The density of FeSi (P2_13) is to be brought to 6.518 g/cm³, within 0.020 g/cm³. The required pressure is found by runs with PBEsol, done in VASP 6.6.1. No settings other than 0, 4, 8, 12 and 16 GPa can be used for the runs.

The search is started at 8 GPa. The result is 6.722 g/cm³. 0 GPa is chosen next. The reason is that the current value is too high and pressure raises the density. The run at 0 GPa gives 6.518 g/cm³. With this, the tolerance is met after two runs. No further runs are made.